The question here is which strain along [001] under uniaxial stress gives Ca2SnO4 (Pbam) a minimum direct gap of 3.609 eV, within 0.007 eV, and we settled it with r2SCAN calculations in the unnamed plane-wave code. The available runs are restricted to -1.5, -1, -0.5 and 0 %, and intermediate settings were not computed.

We started at 0 %, which gives 3.528 eV. With the first run at an extreme setting giving too low a value, there was only one way to go, and −1 % was run next, giving 3.594 eV. That step went the right way but not far enough, so we moved further to −1.5 %, which gives 3.627 eV. No setting meets the tolerance. The target of 3.609 eV lies between the results at the neighbouring settings −1.5 % and −1 %, but neither is close enough. The nearest is −1 %, with 3.594 eV, and a straight line between the two results reaches the target at about −1.23 %.